Finding the biaxial strain in the (010) plane that gives SiGe (Pmma) a prescribed mean nearest-neighbour distance

For SiGe (Pmma), the mean nearest-neighbour distance depends on the biaxial strain in the (010) plane. The aim is to find the setting that gives 2.352 Å within a tolerance of 0.001 Å, and PET-OMAD-S calculations in UPET 0.3.1 are used for this. Only a limited set of settings is available for the calculations, namely -3, -2, -1 and 0 %.

First, the calculation is carried out at 0 %. The result is 2.381 Å. The next setting is fixed by the observation that stretching a crystal usually moves its atoms apart. As the present value is too high, the run is made at −2 %. It gives 2.360 Å. From a linear estimate based on the last two results, the target should be reached near −2.8 %. The run is therefore made at −3 %, the closest setting available, and 2.352 Å is obtained. This value is accepted, as it lies within the tolerance of the target.